## Searching crystals of three elements for a target maximum zone-centre phonon frequency without LO shift

The question here is which of the 11 crystals of three elements comes to a maximum zone-centre phonon frequency without LO shift of 304 cm⁻¹, to within 20 cm⁻¹. Calculations are done one candidate at a time, with PET-MAD-S 1.6 in UPET 0.3.1. For each candidate, the bulk modulus is already known from earlier calculations and is given here.

```
candidate,structure,bulk modulus (GPa)
Ga7AsP6,R3m,75.75
MgCuP,P4/nmm,93.56
MgZn3Se4,I-42m,57.13
Cs2NaBr3,P-3m1,14.80
Ti2Al3C4,P6_3/mmc,174.11
ScAlP2,P-4m2,75.46
AlIn4N5,R3m,148.11
AlGa2P3,I-4m2,78.80
Zr6CN3,R3,172.36
InB2P3,R3,92.06
Al4P3N,R3m,96.70
```

Earlier results for crystals of three elements show that those with a higher bulk modulus mostly have a higher maximum zone-centre phonon frequency without LO shift, and this guided the choice of candidates.

A first calculation for Ti2Al3C4 returns 903 cm⁻¹. The value is above the target, so MgZn3Se4 is chosen for its lower bulk modulus of 57.13 GPa. Its result is 299 cm⁻¹. This crystal is therefore the one sought, and the search ends here.